This section describes a search for the share of Ni replaced by Pd at which the calculated lattice parameter c of FeNiB2 (Pmn2_1) equals 4.012 Å within 0.007 Å. All runs used revPBE as implemented in the unnamed code. Runs are available at 0, 25, 75 and 100 % and at no other settings.

Starting at 100 %, we obtain 4.116 Å. Since the first run was made at an extreme setting and the value obtained was too high, the remaining settings all lie on one side. Of these, 75 % is the next, and it gives 4.081 Å. A straight line through the last two runs reaches the target at about 26 %. The nearest available setting is 25 %, which gives 4.012 Å. This meets the target within the tolerance, and the search is therefore complete.